On the biaxial strain in the (10-10) plane needed for a given minimum optical phonon frequency in Ru (hcp)

To find the biaxial strain in the (10-10) plane that brings the minimum optical phonon frequency of Ru (hcp) to 196.0 cm⁻¹ within 3.0 cm⁻¹, runs with PET-OMAD-S in UPET are made at several settings. Runs could be performed at -3, -1.5, 0, +1.5 and +3 % and at no other settings.

The first run, at 0 %, gives 208.1 cm⁻¹.

Too high as it stands, the result leaves the direction open, so the next run is placed at +1.5 %. It gives 198.0 cm⁻¹.

Since this is within the tolerance of the target value, the search was complete after two runs.